Which of the crystals of space group Pmn2_1 reaches the wanted band gap

Among 16 crystals of space group Pmn2_1, which has a band gap of 7.673 eV, within 0.300 eV? To find out, we calculated the band gap of one candidate at a time with HSE06@PBE in GPAW. The geometries entering these calculations come from a prior relaxation with PBE. Before the search, the mean atomic mass of each candidate was already available. It is listed below.

```json
[
  {"candidate": "CsClO3", "mean atomic mass (u)": 43.3},
  {"candidate": "OsTeSe", "mean atomic mass (u)": 132.3},
  {"candidate": "ZnBeO2", "mean atomic mass (u)": 26.6},
  {"candidate": "RuTeSe", "mean atomic mass (u)": 102.5},
  {"candidate": "BaSrF4", "mean atomic mass (u)": 50.2},
  {"candidate": "In2PCl", "mean atomic mass (u)": 74.0},
  {"candidate": "NbBiO4", "mean atomic mass (u)": 61.0},
  {"candidate": "GaInP2", "mean atomic mass (u)": 61.6},
  {"candidate": "TaNbS5", "mean atomic mass (u)": 62.0},
  {"candidate": "Li3PO4", "mean atomic mass (u)": 14.5},
  {"candidate": "HfMoO5", "mean atomic mass (u)": 50.6},
  {"candidate": "Ga2PCl", "mean atomic mass (u)": 51.5},
  {"candidate": "YHO2", "mean atomic mass (u)": 30.5},
  {"candidate": "BaMgF4", "mean atomic mass (u)": 39.6},
  {"candidate": "InAlN2", "mean atomic mass (u)": 42.5},
  {"candidate": "Al2SbP", "mean atomic mass (u)": 51.7}
]
```

Among crystals of space group Pmn2_1, a higher mean atomic mass mostly goes with a smaller band gap, according to earlier results. This guides which candidate to try next.

A first calculation for CsClO3 gives 6.971 eV. This is below the target, so we turned to BaMgF4, whose mean atomic mass of 39.6 u is lower. Its result is 7.912 eV. The search is complete: this is the crystal being looked for.